This search looks for the pressure at which the minimum direct gap of AlCuF4 (P-43m) equals 0.57 eV within 0.01 eV. Each run is an LDA calculation in Elk 10.4.9. The crystal structures used here had been relaxed beforehand with r2SCAN. Runs are possible at 0, 2, 4 and 6 GPa, and at no settings outside this list.

Starting at 4 GPa, I get 0.62 eV. Too high so far. I need a second point to see the direction, and the run at 0 GPa gives 0.57 eV. The value is within the tolerance, which completes the search in two runs.